## Finding the strain along [100] under uniaxial stress at which NaMgAs (P4/nmm) reaches a target volume per atom

For NaMgAs (P4/nmm), where does the volume per atom hit 22.67 Å³, to within 0.02 Å³, as we vary the strain along [100] under uniaxial stress? We find out with PBEsol in VASP 6.6.1. What we have to work with is a fixed set of settings, namely -1.5, -1, -0.5 and 0 %.

Beginning at 0 %, the result is 22.72 Å³. What we have so far is too high. Physics helps here: stretching a crystal usually gives it more volume. Following that, the next setting is −1 %, and it gives 22.56 Å³. Drawing a straight line through the last two points puts the target near −0.31 %, so we go to −0.5 %, the closest available setting, and get 22.64 Å³. Neither neighbouring setting does the job. The result for −0.5 % and the one for 0 % bracket the target of 22.67 Å³, but both are outside the tolerance, so the search stops without a match. The nearer one is −0.5 %, at 22.64 Å³, and interpolating linearly between them puts the target at about −0.31 %.